The target is a density of 5.163 g/cm³ for CdS (zinc blende), with a tolerance of 0.040 g/cm³. The setting varied is share of S replaced by Se. Each run is a PBE calculation in Quantum ESPRESSO. Calculations can be run at 0, 25, 50, 75 and 100 % and at no other settings.

The search starts at 100 %. The result there is 5.326 g/cm³.

The first run sat at the edge of the available settings. It came out too high. Settings on only one side are left to try. The run with 75 % gives 5.167 g/cm³. This is within the tolerance of the target. The search ends.